At what pressure does the mean nearest-neighbour distance of K2Li2AsBr (R3m) reach 2.8686 Å, within 0.0040 Å? We answer this with PBEsol calculations in the unnamed code. Only 0, 0.5, 1 and 2 GPa can be used as settings for the runs.

The run at 1 GPa comes out at 2.8316 Å. The current value is too low. As pressure usually brings the atoms closer together, 0.5 GPa is the sensible next step, and it gives 2.8501 Å. Drawing a straight line through the last two results suggests about 0.00 GPa. The nearest setting we can use is 0 GPa, giving 2.8712 Å. That falls within the tolerance, which ends the search after three runs.